Which of 11 crystals that contain silicon has a band gap of 2.43 eV, within 0.10 eV? We answer this by calculating one candidate at a time with PBE in CP2K. Before these calculations, all structures were relaxed with r2SCAN.

The following table gives the known mean atomic mass of the candidates.

```
candidate            mean atomic mass (u)
W2SiGeO8 (Imm2)                     49.70
HfSi2SnO8 (P2)                      40.11
SiGe (P3m1)                         50.36
La3AgSiS7 (P6_3)                    64.76
ZrSiC2 (P3m1)                       35.83
ZrTaSiGe (Pmm2)                     93.22
Hf3Si3P8 (C2)                       61.97
Y2AlSi2 (Immm)                      52.19
Si6GeSnO16 (C2)                     25.66
Ti3SiO8 (C2/m)                      24.97
Ti4Ta2WMoSi8 (Amm2)                 66.11
```

Previous results for crystals that contain silicon suggest a rule we can use here: a higher mean atomic mass mostly comes with a smaller band gap. We pick candidates accordingly.

For Hf3Si3P8, the first candidate, the band gap is 0.00 eV.

We are below the target and go to a lower mean atomic mass: the calculation for Si6GeSnO16, with a mean atomic mass of 25.66 u, yields 4.16 eV.

From a linear estimate through the two most recent results, the target should lie at a mean atomic mass of about 40.76 u. The next candidate is HfSi2SnO8, with 40.11 u, and it gives 3.49 eV.

Too high. The next candidate should have a higher mean atomic mass, so we take Y2AlSi2, whose mean atomic mass is 52.19 u. Result: 0.00 eV.

The last two results, on a straight line, point to a mean atomic mass of roughly 43.78 u. Among those left, W2SiGeO8 is closest (49.70 u). Result: 0.26 eV.

Here the search is closed with a negative result. The wanted crystal, aimed at 2.43 eV, should have a mean atomic mass from 40.11 u to 49.70 u, judging by the guiding rule and the data at hand. No untried candidate has a mean atomic mass there. Of all five runs, the one closest to the goal gave 3.49 eV for HfSi2SnO8.